Which of 11 crystals that contain tellurium has an effective hole mass of 1.26 mₑ, within 0.05 mₑ, is settled here by calculating the candidates one after another with LDA in SIESTA. Relaxed structures were taken from a prior step with r2SCAN+rVV10. Listed in the following table is the minimum direct gap of each candidate, as obtained in earlier calculations.

```
candidate,minimum direct gap (eV)
Sn8TeS7 (Cm),0.966
Mo4Te7Se (Cm),0.885
GeBiSbTe4 (C2/m),0.485
WMoTe4 (Cm),1.053
W3Te4Se2 (P3m1),0.338
WMoTe4 (P-6m2),0.895
SnBiSbTe4 (R-3m),0.380
Sn8TeSe7 (Cm),0.876
W4Te7Se (Pm),0.854
WMo3Te8 (Imm2),0.939
GeBi3SbTe7 (P3m1),0.475
```

Earlier results for crystals that contain tellurium show that those with a larger minimum direct gap mostly have a larger effective hole mass. This guides the choice among the candidates. First, Sn8TeS7 is calculated, giving an effective hole mass of 1.40 mₑ. With the value too high, WMoTe4 (P-6m2) follows, having a smaller minimum direct gap of 0.895 eV. It gives 1.26 mₑ. This crystal is therefore the one that was sought.